Goal: a longitudinal speed of sound of 6.0 km/s, with a tolerance of 0.1 km/s. Candidates: 10 crystals that contain fluorine. Method: PBEsol in Quantum ESPRESSO 7.5, one crystal per run. Known in advance, the mean atomic mass of each candidate is listed below:

| candidate | structure | mean atomic mass (u) |
|---|---|---|
| Cs2NaInF6 | Fm-3m | 51.8 |
| K3SeF | Pm-3m | 43.1 |
| ZnPdF6 | R-3 | 35.7 |
| Cs3KF4 | Pm-3m | 64.2 |
| CaIF | P4/nmm | 62.0 |
| K4IF3 | Pm-3m | 42.5 |
| RbKMg2F6 | Fm-3m | 28.7 |
| MgF2 | rutile | 20.8 |
| Cs2NaYF6 | Fm-3m | 49.2 |
| Cs2HF | P4/mmm | 71.5 |

Among crystals that contain fluorine, those with a higher mean atomic mass mostly have a lower longitudinal speed of sound, according to earlier results. The choice follows that. Cs2NaYF6 comes first, with a longitudinal speed of sound of 3.7 km/s. Below target, so MgF2 is chosen for its lower mean atomic mass of 20.8 u. It yields 7.3 km/s. The last two points suggest, on a straight line, a mean atomic mass of about 31.1 u. With 28.7 u, RbKMg2F6 is the closest remaining choice, giving 6.1 km/s. With this result, the crystal sought is identified.